**Which of the films with (11-20) faces has the wanted ionisation energy?**

The task: find, among 10 films with (11-20) faces, a crystal whose ionisation energy is 8.3 eV, within 0.2 eV. Each candidate gets its own HSE06@PBE calculation in GPAW 26.7.0. The calculations start from crystal structures that PBEsol has already relaxed. Earlier calculations give the band gap of each candidate:

```
candidate        crystal structure    film  band gap (eV)
CsBrF6(11-20)                  R-3  11.9 Å            5.2
Na2HCl(11-20)                 R-3m   3.7 Å            4.4
ZnCdSe2(11-20)                P3m1   4.1 Å            3.3
LiInAsCl(11-20)                R3m   4.2 Å            2.9
Ga2AsP(11-20)                  R3m   3.9 Å            2.4
LiNbO2(11-20)             P6_3/mmc   7.2 Å            0.8
MgZn3S4(11-20)                P3m1   9.6 Å            3.9
LiTaO3(11-20)                  R3c   7.7 Å            4.9
Pb3TeSeS(11-20)               P3m1   4.3 Å            2.1
CsBiF6(11-20)                  R-3   4.0 Å            5.7
```

Earlier results on films with (11-20) faces point to a trend: where the band gap is larger, the ionisation energy is mostly higher. This trend guides the choice.

1. First we calculate Pb3TeSeS(11-20), which gives an ionisation energy of 5.2 eV.
2. That is too low, so we turn to a crystal with a larger band gap: Na2HCl(11-20), with 4.4 eV. It gives 5.6 eV.
3. Since the value lies below the target, we move to a larger band gap and take CsBiF6(11-20), at 5.7 eV. It yields 11.3 eV.
4. Joining the last two results with a straight line, we expect the target near a band gap of 5.0 eV. The nearest candidate left is LiTaO3(11-20), with 4.9 eV. It yields 8.2 eV.

With this crystal the search is complete after four runs, since it is the one we are looking for.